From a set of 8 crystals that contain oxygen, a crystal with a volume per atom of 10.31 Å³, within 0.30 Å³, is to be found by successive PBEsol+D3 calculations with VASP.

Known values of the mean atomic mass are given for all candidates in the following table.

<table>
<tr><th>candidate</th><th>structure</th><th>mean atomic mass (u)</th></tr>
<tr><td>Sr3SnO</td><td>Pm-3m</td><td>80</td></tr>
<tr><td>TiO2</td><td>P4_2/mnm</td><td>27</td></tr>
<tr><td>BaTiO3</td><td>P4mm</td><td>47</td></tr>
<tr><td>NiO</td><td>rock salt</td><td>37</td></tr>
<tr><td>BiClO</td><td>P4/nmm</td><td>87</td></tr>
<tr><td>BPO4</td><td>I-4</td><td>18</td></tr>
<tr><td>CaO</td><td>I4_1md</td><td>28</td></tr>
<tr><td>Cu2O</td><td>Pn-3m</td><td>48</td></tr>
</table>

In previous results for crystals that contain oxygen, the mean atomic mass and the volume per atom tend to rise together, so a higher mean atomic mass is taken to indicate a larger volume per atom when candidates are selected.

A value of 13.30 Å³ is obtained for CaO, the first candidate. As the result is too high, BPO4 is calculated next, its mean atomic mass of 18 u being lower. It yields 10.36 Å³. The target of 10.31 Å³ is thus met by this crystal, and no further candidates were examined.